Using PBE in GPAW 26.7.0, I look for the share of Bi replaced by Sb at which Bi2TeSe2 (single layer) reaches a lattice parameter a of 4.15 Å, within 0.01 Å. The settings I can compute are limited to 0, 33.3, 50, 83.3 and 100 %.

My first run is at 83.3 %. It gives 4.17 Å.

The value is above the target. To find the direction, I run a second point at 100 %, which gives 4.14 Å.

This result lies within the tolerance of the target, and I stop after two runs.

Exactly 4.15 Å would lie at roughly 94.4 %, interpolating between runs.